## Biaxial strain in the (0001) plane as a means of setting the band gap of Zn2CdSeS2 (P3m1)

We seek the biaxial strain in the (0001) plane at which the band gap of Zn2CdSeS2 (P3m1) equals 0.58 eV to within 0.01 eV. The calculations use PBEsol as implemented in GPAW. Runs are limited to -2.4, -1.2, 0, +1.2 and +2.4 %, and no intermediate settings are available.

The initial calculation at 0 % yields 0.64 eV. The value exceeds the target. Since one run alone does not indicate the direction, we try -1.2 % next and obtain 0.58 eV. This lies within the tolerance, and the search is complete after two runs in total.